At which pressure does the lattice parameter c of Sc2SiGeO7 (Cm) reach 4.79 Å, within 0.01 Å? To answer this, we ran PBE calculations in VASP. The available runs cover 0, 4, 8 and 12 GPa, and nothing in between or beyond.

We start at 0 GPa, which gives 4.86 Å.

The value so far is too high. Since pressure usually shortens the lattice parameters, the next setting to try is 4 GPa, which gives 4.82 Å.

A straight line through the last two runs reaches the target at about 7.0 GPa. The nearest available setting is 8 GPa, which gives 4.79 Å.

That is within the tolerance, so the search stops here.